We search 12 crystals of space group P4mm for one with a longitudinal speed of sound of 5.57 km/s within 0.09 km/s, calculating longitudinal speed of sound with r2SCAN in the unnamed plane-wave code for one candidate at a time. Earlier calculations give the volume per atom of each candidate:

| candidate | volume per atom (Å³) |
|---|---|
| Al3CoNiRu | 12.161 |
| TiWGe2 | 15.521 |
| TaNbP2O10 | 12.001 |
| ZrTiPb2O6 | 13.692 |
| AlCuIrRu | 13.090 |
| TaAlCoRu | 13.781 |
| Al3NiPtRh | 13.135 |
| TiTaAlRh | 15.772 |
| Th2BrN2Cl | 20.646 |
| HfTiPb2O6 | 13.565 |
| TiTaW2 | 16.521 |
| TaCuW2 | 15.367 |

Candidates are ordered using a trend found earlier for crystals of space group P4mm, in which a larger volume per atom mostly goes with a lower longitudinal speed of sound.

The first candidate, HfTiPb2O6, gives a longitudinal speed of sound of 4.58 km/s.

The result is too low. Next is a crystal with a smaller volume per atom: TaNbP2O10, with 12.001 Å³. It gives 6.68 km/s.

A straight line through the last two results places the target at a volume per atom of about 12.828 Å³. The closest remaining candidate is AlCuIrRu (13.090 Å³), which gives 5.53 km/s.

This crystal is therefore identified as the one sought, and no further candidates are examined.